Which crystal, of 10 crystals that contain hafnium, reaches a density of states near the Fermi level of 0.465 states/eV per atom, within 0.020 states/eV per atom? Candidates are calculated singly with RPBE in VASP. All geometries come from an earlier relaxation with PBE. Each candidate's mean atomic mass, known beforehand, is given below.

```
candidate    structure  mean atomic mass (u)
Hf2CuPt         P4/mmm                153.90
Zr2HfTaGe4        Pmmm                104.05
Sr2HfNbO6       P4/mmm                 54.26
Hf3Ga2W3           R32                153.30
ZrHfCN             R3m                 73.93
HfMoN2           P-6m2                 75.61
HfFe5Ge2Sn2         Cm                 84.04
HfTi4N5           Immm                 44.00
ZrHfCN          P4/mmm                 73.93
Ba2ZrHfTe6       P-3m1                131.00
```

For crystals that contain hafnium, earlier results link a higher mean atomic mass to a higher density of states near the Fermi level in most cases, which helps pick the next candidate.

1. First: HfTi4N5. Result: 0.421 states/eV per atom.
2. Too low. Next comes Sr2HfNbO6, with a higher mean atomic mass of 54.26 u. Result: 0.280 states/eV per atom.
3. Sr2HfNbO6 goes against the rule of thumb: its result lies further from the target. The mean atomic mass alone does not decide. The search goes on. Since the value is too low, HfFe5Ge2Sn2 is tried next for its higher mean atomic mass of 84.04 u. It gives 0.682 states/eV per atom.
4. Above the target. ZrHfCN (R3m) has a lower mean atomic mass, 73.93 u, and gives 0.246 states/eV per atom.
5. A linear estimate from the last two results gives a mean atomic mass of about 79.01 u. The closest remaining candidate is HfMoN2, with 75.61 u. It gives 0.450 states/eV per atom.

That matches 0.465 states/eV per atom within the tolerance. The search stops after five runs.